A target volume per atom among crystals that contain iron

Task: find, among 15 crystals that contain iron, a crystal whose volume per atom is 10.463 Å³ (tolerance 0.300 Å³). Method: SevenNet-l3i5, program: SevenNet 0.13.0, one candidate per run.

The following table lists the mean atomic mass of the candidates, which is known beforehand.

| candidate | structure | mean atomic mass (u) |
|---|---|---|
| FeNi | C2/m | 57 |
| ScNbFe2Mo2 | Imm2 | 74 |
| AlFe | CsCl type | 41 |
| MnFeAs2O6 | R3m | 36 |
| Cr3Fe3Ge2 | Amm2 | 59 |
| FeCu2GeSe4 | I-42m | 71 |
| MnFeNi6 | P4/mmm | 58 |
| MnFeCo6 | Fm-3m | 58 |
| Fe6CoPt | P4/mmm | 74 |
| Mn3Fe2RuAs3 | Amm2 | 67 |
| Ta2MnFe | P4/mmm | 118 |
| FeCo2Se4 | C2/m | 70 |
| BaFe2P2 | I4/mmm | 62 |
| ScTaFe2 | Heusler | 84 |
| MnFeMo4B4 | P4/m | 54 |

Earlier results for crystals that contain iron show that those with a higher mean atomic mass mostly have a larger volume per atom. This guides the choice of the next candidate.

We start with FeNi. The result is 11.463 Å³.

Too high, so a lower mean atomic mass is chosen: MnFeMo4B4, at 54 u. Result: 10.536 Å³.

This is the crystal that was looked for. The search took two runs.